# Screening of crystals that contain molybdenum for a given elastic constant C12

We sought the crystal among 11 crystals that contain molybdenum whose elastic constant C12 is 47 GPa, within 1 GPa. The elastic constant C12 was calculated for one candidate at a time with LDA in CP2K 2026.2.

Earlier calculations provide the formation energy for every candidate. These values are given in the following table.

| candidate | structure | formation energy (eV/atom) |
|---|---|---|
| MoAsBr | R3m | −0.3234 |
| MoTe2 | P6_3/mmc | −0.2132 |
| CrMoS4 | P-6m2 | −1.0080 |
| TiMoSeS3 | P3m1 | −1.1373 |
| TiMoS4 | P-6m2 | −1.2367 |
| MoTeSe | P6_3mc | −0.4186 |
| MoSe2 | P6_3/mmc | −0.6807 |
| MoS2 | P6_3/mmc | −1.1084 |
| CrMoSe4 | P-6m2 | −0.5836 |
| Mo2TeSe2S | R3m | −0.6238 |
| MoTeSe | R3m | −0.4170 |

Earlier results for crystals that contain molybdenum show that those with a higher formation energy mostly have a lower elastic constant C12. This trend guides the choice of candidates.

The first calculation, for TiMoSeS3, gave 68 GPa. To lower the result, the next candidate needed a higher formation energy. MoTeSe (P6_3mc), with −0.4186 eV/atom, gave 40 GPa. A linear estimate based on the last two results points to a formation energy of about −0.5983 eV/atom. The next candidate was therefore CrMoSe4, at −0.5836 eV/atom, which gave 48 GPa. It is therefore the crystal that was looked for. The search required three runs.